At which biaxial strain in the (001) plane does the maximum atomic spin moment of Fe (bcc) come to 2.19 μB, within 0.01 μB? We answered this with PBE calculations in VASP. Only -3, -1.5, 0, +1.5 and +3 % are available as settings for the runs.

A first calculation at 0 % yields 2.17 μB. Too low. The next run, at -1.5 %, shows which way to go: it gives 2.15 μB.

From a straight line through the last two results, the target lies at about +1.5 %. At +1.5 %, the closest setting, the value is 2.19 μB. This is within the tolerance, and the search ends.

The following table gives every run, in the order in which it was carried out.

```
strain (%)	max. spin moment of an atom (μB)
0	2.17
-1.5	2.15
1.5	2.19
```